Target: a lattice parameter c of 28.8881 Å for CsMgCl3 (R-3m), tolerance 0.0900 Å. Variable: share of Cl replaced by Br. Calculations: SevenNet-0 in SevenNet. Runs are available only at the following settings: 0, 11.1, 55.6, 77.8 and 100 %.

At 100 %, the first result is 29.1661 Å. Result of the first run, made at an extreme setting: too high. This leaves settings on one side only. 55.6 % is run next and gives 28.3457 Å.

A straight line through the last two runs reaches the target at about 85 %. The nearest available setting is 77.8 %, which gives 28.8540 Å. This is within tolerance of the target, and the search ends.